### Which biaxial strain in the (0001) plane gives InN (wurtzite) the density we want

What biaxial strain in the (0001) plane puts the density of InN (wurtzite) at 6.707 g/cm³? Within 0.010 g/cm³ is good enough. We try settings one by one with PBEsol in VASP 6.6.1. We can't pick any setting we like. We can run at 0, +1.2, +2.4 and +3.6 %, and only there.

Start with +1.2 %. It comes out at 6.805 g/cm³.

The last value was too high. We know stretching a crystal usually lowers its density. That tells us the side to search. +2.4 % is next, and it gives 6.713 g/cm³. Close enough to 6.707 g/cm³. We can stop.